## Searching among films that contain zinc for a target electron affinity

We search 11 films that contain zinc for one whose electron affinity equals 3.5 eV within 0.1 eV. Each candidate requires a calculation with PBE, carried out in Quantum ESPRESSO.

Values of the mean nearest-neighbour distance from earlier calculations are available for all candidates and are listed below.

```
candidate,crystal structure,film,mean nearest-neighbour distance (Å)
ZnSnO3(11-20),R3c,8.0 Å,1.9939
Mg5ZnO6(100),C2/m,9.0 Å,2.0484
Zn3Te2S(010),Cm,18.9 Å,2.4708
MgZn3O4(010),Amm2,7.9 Å,1.9039
Zn4CdTe5(100),I-4m2,6.6 Å,2.6617
Mg2ZnCdO4(11-20),R3m,4.7 Å,1.9580
MgZnF4(100),P-42_1m,4.7 Å,1.9532
Zn4CdSe5(11-20),R3m,8.2 Å,2.4532
ZnSiN2(11-20),R3m,4.6 Å,1.7529
Mg3Zn2O5(100),C2/m,8.7 Å,1.9976
ZnCdTe2(100),Pmn2_1,9.0 Å,2.6823
```

Since earlier results for films that contain zinc show that a larger mean nearest-neighbour distance mostly comes with a smaller electron affinity, the candidates are chosen with this in mind.

The first candidate is Zn4CdSe5(11-20), and its electron affinity comes out as 4.0 eV.

The value is above the target, which points to a larger mean nearest-neighbour distance. Accordingly, Zn4CdTe5(100) (mean nearest-neighbour distance 2.6617 Å) is calculated and gives 3.6 eV.

The result falls within the tolerance, and the search among the crystals stops here after two runs.